### Which of the crystals of space group P3m1 that contain phosphorus has the wanted minimum direct gap

This search goes through 9 crystals of space group P3m1 that contain phosphorus for a minimum direct gap of 1.727 eV, within 0.040 eV. PBE+D3 calculations in GPAW treat one candidate at a time. The table lists the mean nearest-neighbour distance of each candidate, taken from earlier calculations.

| candidate | mean nearest-neighbour distance (Å) |
|---|---|
| Al3SbP2 | 2.419 |
| AlGa2P3 | 2.378 |
| Al2InP3 | 2.396 |
| Ga2AsP | 2.414 |
| Al2AsP | 2.407 |
| MgZnPI | 2.454 |
| AlGaInP3 | 2.417 |
| Ga6AsP5 | 2.396 |
| GaAlP2 | 2.378 |

In earlier results for crystals of space group P3m1 that contain phosphorus, mean nearest-neighbour distance and minimum direct gap mostly move in opposite directions. A candidate with a larger mean nearest-neighbour distance is therefore expected to have a smaller minimum direct gap.

Ga2AsP comes first. Its minimum direct gap is 0.784 eV.

The last result is too low. A smaller mean nearest-neighbour distance points to GaAlP2 (2.378 Å), which gives 1.715 eV.

That matches 1.727 eV within the tolerance. The search stops after two runs.